### Adjusting share of Ni replaced by Zn to reach a target bulk modulus for TiNi4SiO8 (F-43m)

Using PBEsol in the unnamed plane-wave code, I search for the share of Ni replaced by Zn that gives TiNi4SiO8 (F-43m) a bulk modulus of 202.96 GPa, with a tolerance of 0.70 GPa. In this workflow I am limited to the settings 25, 50, 75 and 100 %.

Starting at 50 %, I get 197.39 GPa.

Since the result is too low and one point does not show the direction, I add a run at 100 %. It yields 187.82 GPa.

The straight line through the last two results crosses the target at about 21 %. At the nearest setting, 25 %, I get 202.77 GPa.

With that, the target is met and no further runs are needed.